**Search among crystals that contain antimony for a chosen volume per atom**

Question: which of 15 crystals that contain antimony has a volume per atom of 31.1 Å³, within 0.7 Å³? Method: MACE-MPA-0 in MACE, one candidate per run. For all candidates, the mean atomic mass is known in advance. It is listed here.

```json
[
  {"candidate": "RhIrSb2Se2 (P2_1)", "mean atomic mass (u)": 116.10},
  {"candidate": "Al2Ga3Bi2Sb3 (R3m)", "mean atomic mass (u)": 104.64},
  {"candidate": "Al4Sb3As3P4 (R3m)", "mean atomic mass (u)": 58.70},
  {"candidate": "AlIn3Sb3As (R3m)", "mean atomic mass (u)": 101.46},
  {"candidate": "Al4SbAsP2 (Cm)", "mean atomic mass (u)": 45.82},
  {"candidate": "Ga6Sb3As2P (P31m)", "mean atomic mass (u)": 80.37},
  {"candidate": "AlIn3Sb4 (Pmm2)", "mean atomic mass (u)": 107.31},
  {"candidate": "In4SbAs3 (P-43m)", "mean atomic mass (u)": 100.73},
  {"candidate": "In5Sb2P3 (Cm)", "mean atomic mass (u)": 91.05},
  {"candidate": "FeNi2SbO6 (R3)", "mean atomic mass (u)": 39.10},
  {"candidate": "GaPd2Sb (Pmn2_1)", "mean atomic mass (u)": 101.08},
  {"candidate": "SrBiSb (P4/nmm)", "mean atomic mass (u)": 139.45},
  {"candidate": "K2TiSb2S6 (P-3)", "mean atomic mass (u)": 51.09},
  {"candidate": "Ga3In3Sb2N4 (Cm)", "mean atomic mass (u)": 71.10},
  {"candidate": "InCo2Sb (C2/m)", "mean atomic mass (u)": 88.61}
]
```

For crystals that contain antimony, the mean atomic mass and the volume per atom mostly rise together. Earlier results show this. The choice of the next candidate follows it. Starting with In5Sb2P3 gives 30.0 Å³. The result is below the target. The next candidate should have a higher mean atomic mass. In4SbAs3, at 100.73 u, gives 31.3 Å³. This crystal is the match. The search took two runs.